At what share of Zn replaced by Mg does the density of Zn3CdO4 (Amm2) come to 5.101 g/cm³? A result within 0.100 g/cm³ is accepted, and each run is made with PBEsol in VASP 6.6.1. It is assumed that runs are possible at 0, 33.3, 66.7 and 100 % and at no other settings.

A first run is made at 0 %, and a value of 5.746 g/cm³ is obtained. A result that is too high was obtained at the extreme setting used first. Hence only the settings on the remaining side need be considered. With 33.3 %, the value 5.110 g/cm³ is found. This is within the tolerance, and the search is ended.